It is asked at which biaxial strain in the (0001) plane the minimum direct gap of MgSnO3 (R-3) reaches 2.610 eV, within 0.008 eV. The question is answered by calculations with WC in SIESTA 5.4.2. The settings open to calculation are restricted to -1.5, -1, -0.5 and 0 %.

A first calculation is made at 0 %, giving 2.529 eV. A value that is too low was obtained in the first run, which used the end point of the range of settings. The remaining settings all lie on one side of it, and −1 % is taken next. It gives 2.648 eV. A linear estimate from the last two runs places the target at about −0.68 %. The run is therefore made at −0.5 %, the nearest available setting, and yields 2.608 eV. With this result the target of 2.610 eV is reached within the tolerance, and the search is ended.

The complete set of runs discussed above is given in the table that follows, arranged in the order of execution.

| strain (%) | minimum direct gap (eV) |
|---|---|
| 0 | 2.529 |
| −1 | 2.648 |
| −0.5 | 2.608 |